I wanted the share of Ti replaced by Nb at which TiB2 (P6/mmm) has a lattice parameter c of 3.1939 Å, to within 0.0020 Å. To find it, I ran PBEsol in the unnamed plane-wave code. The only settings available for runs are 0, 4.17, 6.25 and 12.5 %.

I started at 0 %, which gives 3.1844 Å. Since the starting setting was already an extreme one and the result was too low, I could only move in one direction. The next run, with 6.25 %, gives 3.1902 Å. By a straight line through the two latest results the target lies at about 10.2 %. At 12.5 %, the closest available, I get 3.1988 Å. Between 6.25 % and 12.5 % there is no further setting to try, and neither result is close enough to 3.1939 Å. The nearer of the two is 6.25 %, at 3.1902 Å. If the result changed linearly between them, the target would be reached near 8.9 %.

For reference, I have collected all of these runs below in the order I ran them.

```
share replaced (%)   c (Å)
0                   3.1844
6.25                3.1902
12.5                3.1988
```